We look for the share of In replaced by Al at which InP (wurtzite) has a lattice parameter a of 3.895 Å, within 0.020 Å, using PBE in VASP. Runs are possible only at the following settings: 0, 16.7, 50, 83.3 and 100 %.

We start at 83.3 % and obtain 3.935 Å. Too high so far, and with one point the direction is unknown. The run at 50 % gives 4.038 Å. From the last two runs, a linear estimate places the target at about 96 %. At 100 %, the nearest available setting, we obtain 3.886 Å. The result lies within the tolerance, and the search is done after three runs.